This section searches 10 crystals of space group Imm2 for a refractive index of 2.9, with a tolerance of 0.1. We compute the refractive index of one candidate after another with r2SCAN in the unnamed code. For each candidate, the band gap is already known from previous calculations. The table collects these values.

```
candidate	band gap (eV)
BaSrHf2O6	4.5
Al3As2P	1.8
Y2Sc2In3N7	1.6
LuYIn2O6	2.7
Zn2BeTe3	2.4
MgZn4S4O	2.2
LuYAl2O6	5.1
LuYGa2O6	4.6
NaLi2C3	3.7
Na5LiC6	3.8
```

The choice of the next candidate follows a trend seen in earlier results for crystals of space group Imm2: a larger band gap mostly comes with a lower refractive index. The first candidate is LuYGa2O6, and its refractive index comes out as 2.1. The value lies below the target. We therefore choose Zn2BeTe3, with a smaller band gap of 2.4 eV, and obtain 2.7. A straight line through the last two results puts the target at a band gap of about 1.7 eV. Among the remaining candidates, Y2Sc2In3N7 comes nearest (1.6 eV), and it gives 2.9. This is the crystal the search looks for, and the search ends after three runs.